The aim is to find the share of Sn replaced by Pb at which the lattice parameter c of CoSn2 (I4/mcm) reaches 5.576 Å, within 0.010 Å. Calculations with HSE06 in the unnamed code are used to answer this. The choice is limited to 0, 25, 50, 75 and 100 %, because runs were possible only at these settings.

Starting at 100 % gives a value of 5.617 Å. With the first run at the limit of the range and its value too high, only the settings on the far side were left to try. 75 % came next and gave 5.576 Å. The difference from the target is within the tolerance, and the search was complete after two runs.